Finding a crystal with a set transverse speed of sound among crystals of space group P4/mmm that contain indium

Among 11 crystals of space group P4/mmm that contain indium, I am looking for one with a transverse speed of sound of 2.8 km/s, within 0.1 km/s. I calculate the transverse speed of sound one candidate at a time with MACE-MPA-0 in MACE 0.3.16. Earlier calculations already provide the mean nearest-neighbour distance of each candidate. I list these values here.

<table>
<tr><th>candidate</th><th>mean nearest-neighbour distance (Å)</th></tr>
<tr><td>ScAlIn2O6</td><td>2.07</td></tr>
<tr><td>AlInPt6</td><td>2.77</td></tr>
<tr><td>RbHf2InO6</td><td>2.17</td></tr>
<tr><td>Ba2TaInO6</td><td>2.21</td></tr>
<tr><td>LiInO</td><td>2.17</td></tr>
<tr><td>InAgPt6</td><td>2.83</td></tr>
<tr><td>LuInN2</td><td>2.35</td></tr>
<tr><td>InPt2Ir</td><td>2.84</td></tr>
<tr><td>In2CoNi</td><td>2.72</td></tr>
<tr><td>GaInAs2</td><td>2.77</td></tr>
<tr><td>GaInSb2</td><td>2.98</td></tr>
</table>

Among crystals of space group P4/mmm that contain indium, earlier results show that a larger mean nearest-neighbour distance mostly goes with a lower transverse speed of sound. I let this guide which candidate to try. I started with InPt2Ir. Its transverse speed of sound comes out as 2.0 km/s. The value is too low. So the next pick is LuInN2, whose mean nearest-neighbour distance is smaller, at 2.35 Å. It gives 3.5 km/s. Since the result is too high, I moved to In2CoNi, whose mean nearest-neighbour distance is larger at 2.72 Å. The result is 2.3 km/s. At this stage I have no further candidate to try. According to my results and the rule behind the search, the mean nearest-neighbour distance of the wanted crystal should be between 2.35 Å and 2.72 Å, and none of the untried crystals lies there. The closest I reached was 2.3 km/s, for In2CoNi.